Task: find, among 8 crystals that contain platinum, a crystal whose elastic constant C12 is 183.9 GPa (tolerance 4.0 GPa). Method: PBE, program: GPAW 26.7.0, one candidate per run. The following table lists the formation energy of each candidate, known from earlier calculations.

```
candidate,formation energy (eV/atom)
Ti3Pt3SiGe2 (P3m1),-0.877
TiPt3 (Cu3Au type),-0.840
LiMg2Pt (Heusler),-0.614
Ti3Pt3SiGe2 (I-4m2),-0.878
Pt3Sn (Cu3Au type),-0.375
PtMoSi (half-Heusler),0.072
Fe3Pt (Cu3Au type),-0.065
ScPt3 (Cu3Au type),-1.032
```

For crystals that contain platinum, earlier results indicate that the elastic constant C12 is mostly higher where the formation energy is higher. The choice of candidates follows this trend.

We start with Ti3Pt3SiGe2 (P3m1). The result is 115.4 GPa.

Too low, so a higher formation energy is chosen: Pt3Sn, at −0.375 eV/atom. Result: 164.4 GPa.

Linear estimate: formation energy about −0.175 eV/atom. Nearest remaining candidate: Fe3Pt, −0.065 eV/atom. Result: 170.0 GPa.

Too low. Next is a crystal with a higher formation energy, namely PtMoSi (0.072 eV/atom), which gives 185.5 GPa.

This is the crystal that was looked for. The search took four runs.